## A target maximum gap near the Fermi level among point defects in crystals that contain indium

Here's a search through 12 point defects in crystals that contain indium for a maximum gap near the Fermi level of 1.38 eV (tolerance 0.07 eV). Each maximum gap near the Fermi level is a PBE calculation in the unnamed plane-wave code, done one candidate at a time. These are the distance to the site's neighbours values from earlier calculations, one per candidate:

```
candidate    crystal structure                      defect  mean distance to neighbours (Å)
YSc2In2N5                  R3m  Zr-doped, cell of 40 atoms                            2.289
AlIn5As2P4                  Cm  Sn-doped, cell of 36 atoms                            2.647
AlGaInN3                    Cm  Ge-doped, cell of 36 atoms                            1.925
Sc2GaInO6                   Cm  Cl-doped, cell of 30 atoms                            2.234
Sc4In3N7                  C2/m  Sn-doped, cell of 28 atoms                            2.256
Al2Ga3InN6                  Cm   C-doped, cell of 36 atoms                            1.981
YSc5In2N8                  R3m   S-doped, cell of 48 atoms                            2.531
AlGaIn2N4                   Pm  As-doped, cell of 32 atoms                            2.434
Y2Al2GaInN6                 P1                    16.7% Ti                            1.994
Al2GaInO6                   R3                      25% Si                            1.851
Sc3In2N5                  C2/m  Co-doped, cell of 30 atoms                            2.178
Al2In2AsP3                Pmm2  Zn-doped, cell of 32 atoms                            2.420
```

Among point defects in crystals that contain indium, the earlier data show distance to the site's neighbours and maximum gap near the Fermi level mostly moving in opposite directions: a larger distance to the site's neighbours usually means a smaller maximum gap near the Fermi level. The choice of candidates follows that.

Zn-doped Al2In2AsP3 comes first, at 1.20 eV.

That's below the target. Next is Sn-doped Sc4In3N7, whose distance to the site's neighbours is smaller at 2.256 Å, and it gives 1.39 eV.

It's within the tolerance, so this is the one. Total: two runs.